# Which of the films that contain molybdenum has the wanted density of states near the Fermi level?

This search goes through 14 films that contain molybdenum, calculating one density of states near the Fermi level at a time with PBEsol in the unnamed code, until one comes within 0.03 states/eV per atom of 0.49 states/eV per atom.

We start from the mean nearest-neighbour distance of each candidate, which earlier calculations have already provided:

| candidate | crystal structure | film | mean nearest-neighbour distance (Å) |
|---|---|---|---|
| TiNi2Pt2Mo(010) | Cm | 4.1 Å | 2.457 |
| Ag2Mo3(100) | C2/m | 13.6 Å | 2.521 |
| Co2NiMo2(110) | I4/mmm | 5.5 Å | 2.464 |
| Ta2Mo2AsP3(010) | Cm | 5.0 Å | 2.420 |
| MgMnMo2N4(11-20) | P-3m1 | 7.1 Å | 2.018 |
| Ta5Nb2W5Mo3(100) | – | 8 Å, Nb at the surface | 2.603 |
| TiMo6(110) | C2/m | 8.6 Å | 2.574 |
| TiAlMoC(11-20) | P-3m1 | 4.5 Å | 2.196 |
| FeOsMoB4(001) | – | 12 Å, Os at the surface | 1.968 |
| WMo(010) | Imma | 6.7 Å | 2.658 |
| VMo4Si2Ge(101) | I4/mcm | 10.8 Å | 2.515 |
| MnCoMoB4(001) | – | 12 Å, Mn at the surface | 1.937 |
| Mo2O3(11-20) | R-3c | 9.3 Å | 2.005 |
| TiMo3N2(010) | Imm2 | 8.4 Å | 2.044 |

We can narrow the search with a trend seen in earlier results for films that contain molybdenum: those with a larger mean nearest-neighbour distance mostly also have a higher density of states near the Fermi level.

A first calculation for MnCoMoB4(001) gives 0.42 states/eV per atom.

Since the result is below the target, we look for a larger mean nearest-neighbour distance. MgMnMo2N4(11-20), at 2.018 Å, gives 0.48 states/eV per atom.

With a result this close to 0.49 states/eV per atom, this crystal is the answer, found after two runs.